Here there are 12 hydrogen-doped crystals, and the goal is the one whose change in volume per atom comes to 0.848 %, within 0.100 %. Each candidate is calculated separately with HSE06, using the unnamed code.

Earlier calculations provide the distance to the site's neighbours for all of the candidates, collected in this table:

```
candidate,crystal structure,defect,mean distance to neighbours (Å)
Ba5Ta4O15,P-3m1,"H-doped, cell of 24 atoms",2.01
SiO2,P4_12_12,"H-doped, cell of 48 atoms",1.87
BaZrO3,cubic perovskite,"H-doped, cell of 40 atoms",2.18
LaNiO3,R-3c,"H-doped, cell of 40 atoms",1.87
Ge,P6_3/mmc,"H-doped, cell of 48 atoms",2.45
BaTiO3,R3m,"H-doped, cell of 35 atoms",2.18
WN,WC type,"H-doped, cell of 36 atoms",2.18
Ca2SiO4,I4/mmm,"H-doped, cell of 35 atoms",1.84
SrSiO3,cubic perovskite,"H-doped, cell of 40 atoms",1.95
Y2Si2O7,P2_1/m,"H-doped, cell of 44 atoms",1.75
ZrSiO4,I4_1/amd,"H-doped, cell of 36 atoms",1.47
Nb2O5,C2/c,"H-doped, cell of 28 atoms",2.19
```

For hydrogen-doped crystals, earlier results show that the distance to the site's neighbours and the change in volume per atom mostly move in opposite directions, with a larger distance to the site's neighbours going along with a smaller change in volume per atom, and that guides the search.

1. First up is H-doped BaTiO3, which gives −2.007 %.
2. The value is too low. The next choice is therefore H-doped ZrSiO4, which has a smaller distance to the site's neighbours of 1.47 Å, and its result is 0.927 %.

So this is the crystal we were looking for.